Which of 11 point defects in crystals that contain gallium comes to a maximum gap near the Fermi level of 0.68 eV, within 0.06 eV, is found by calculating the candidates one after another with PBEsol in Quantum ESPRESSO.

Previous calculations have established the distance to the site's neighbours of every candidate. These values are collected in the following table.

| candidate | crystal structure | defect | mean distance to neighbours (Å) |
|---|---|---|---|
| Al2GaN3 | P3m1 | Hg-doped, cell of 24 atoms | 2.19 |
| GaIn2P3 | P3m1 | Mg-doped, cell of 24 atoms | 2.49 |
| Ga4AsP3 | P-43m | Ge-doped, cell of 32 atoms | 2.39 |
| AlGaPN | P3m1 | 25% Pb | 2.47 |
| AlGa2AsP2 | P3m1 | Si-doped, cell of 24 atoms | 2.35 |
| ScGa2InO6 | R3 | 25% Zn | 2.10 |
| AlGa2N3 | I-4m2 | Sn-doped, cell of 30 atoms | 2.10 |
| GaAlN2 | P3m1 | Ge-doped, +1.6% biaxial strain in the (0001) plane, cell of 32 atoms | 1.97 |
| Zn3GaInO6 | R3m | 5.56% F | 2.29 |
| AlGaAsP | P3m1 | S-doped, cell of 36 atoms | 2.44 |
| Sc2GaN3 | I4/mmm | Cd-doped, cell of 30 atoms | 2.36 |

For point defects in crystals that contain gallium, earlier results suggest a useful rule: where the distance to the site's neighbours is larger, the maximum gap near the Fermi level is mostly smaller. This helps decide which candidate to try.

The first candidate is S-doped AlGaAsP, whose maximum gap near the Fermi level comes out at 1.15 eV. This is too high, so the next candidate should have a larger distance to the site's neighbours: Mg-doped GaIn2P3, with 2.49 Å. It gives 0.62 eV. This is close enough to the target of 0.68 eV, so this crystal is the one the search was looking for, found after two runs.